There are 14 crystals that contain oxygen to choose from. The aim is a transverse speed of sound of 4.45 km/s, within 0.10 km/s. Candidates are calculated one after the other with PBE in the unnamed code. The volume per atom of each candidate is known from earlier calculations. The values are listed below.

| candidate | structure | volume per atom (Å³) |
|---|---|---|
| NaLaZr2O6 | Cmmm | 13.857 |
| HgReO3 | cubic perovskite | 12.294 |
| AlGaO3 | cubic perovskite | 9.937 |
| InAu7O4 | C2/m | 19.271 |
| Ti2Pb2SO5 | Amm2 | 15.995 |
| NaNiO2 | C2/m | 10.243 |
| ZrSO | P2_13 | 15.791 |
| GaPO4 | I-4 | 15.594 |
| ZrGeO4 | Cmmm | 11.459 |
| NaNbO3 | R3c | 12.361 |
| LiTaO3 | R3c | 10.832 |
| Ge2SnO6 | C2 | 15.675 |
| Hf2GeO6 | C2 | 21.242 |
| MgZnSi4O10 | Amm2 | 9.836 |

We draw on earlier results for crystals that contain oxygen. In these, a larger volume per atom usually comes with a lower transverse speed of sound. The search is guided accordingly. First, HgReO3 is calculated. Its transverse speed of sound is 2.43 km/s. Too low. We move to a smaller volume per atom and select MgZnSi4O10, with 9.836 Å³. There the value is 4.61 km/s. A straight line through the two latest results suggests a volume per atom of about 10.016 Å³. Since AlGaO3 lies nearest, at 9.937 Å³, it is calculated next. The value is 3.59 km/s. This search closes without a result after three runs. Its guiding rule and the values found so far point to a volume per atom above 9.836 Å³ and below 9.937 Å³. No candidate left untried lies in that window. The best approach was 4.61 km/s, for MgZnSi4O10.